## Matching a target minimum direct gap within crystals that contain magnesium

Using PBE in CP2K, we calculate the minimum direct gap of 9 crystals that contain magnesium one by one until one comes within 0.1 eV of 4.9 eV. All geometries were relaxed with LDA beforehand. The mean atomic mass is already known for every candidate, as listed below.

| candidate | mean atomic mass (u) |
|---|---|
| Mg8SeS7 (P3m1) | 31.11 |
| Mg2TiGeO6 (R3) | 26.51 |
| MgZnO2 (Cm) | 30.42 |
| Mg2CdHg2S5 (I-4m2) | 72.25 |
| MgZnO2 (Cmmm) | 30.42 |
| MgCdSn2O4 (P4mm) | 54.77 |
| MgSiO3 (Pbcn) | 20.08 |
| MgZn3CdS5 (R3m) | 49.32 |
| MgIn2SiO6 (I4/m) | 37.80 |

For crystals that contain magnesium, earlier results suggest that the mean atomic mass and the minimum direct gap tend to move in opposite directions: a higher mean atomic mass mostly means a smaller minimum direct gap. That guides which candidate to try.

We start with Mg2TiGeO6, which gives 3.4 eV.

That is too low. The next candidate, MgSiO3, has a lower mean atomic mass (20.08 u) and gives 4.9 eV.

This crystal meets the target of 4.9 eV within the tolerance, and the search ends.